# Finding the biaxial strain in the (0001) plane that gives GeSn2Se6 (P-31m) a target maximum zone-centre phonon frequency without LO shift

I look for the biaxial strain in the (0001) plane at which the maximum zone-centre phonon frequency without LO shift of GeSn2Se6 (P-31m) comes to 267.7 cm⁻¹, within 0.9 cm⁻¹, using r2SCAN+D3(BJ) in VASP. I could only run the calculations at -1.2, 0, +1.2 and +2.4 %.

The run at +1.2 % comes first and gives 262.4 cm⁻¹. This is below the target, and one run does not show which way to move. A second run at 0 % gives 267.3 cm⁻¹. With this, the search is done. The result is within the tolerance, and it took two runs.